# Setting the lattice parameter c of Sb2TeS2 (I4/mmm) by pressure

At what pressure does the lattice parameter c of Sb2TeS2 (I4/mmm) reach 12.55 Å, within 0.02 Å? Calculations with PBE in VASP 6.6.1 answer this. Calculations can be done for 0, 1, 2 and 3 GPa and for no other setting.

The first setting tried is 0 GPa. It yields 12.67 Å.

The result is too high, and pressure usually shortens the lattice parameters. So 1 GPa is the next setting. It yields 12.54 Å.

So 1 GPa is the answer. It gives 12.54 Å, within tolerance.

Between the runs, interpolation gives about 0.92 GPa for exactly 12.55 Å.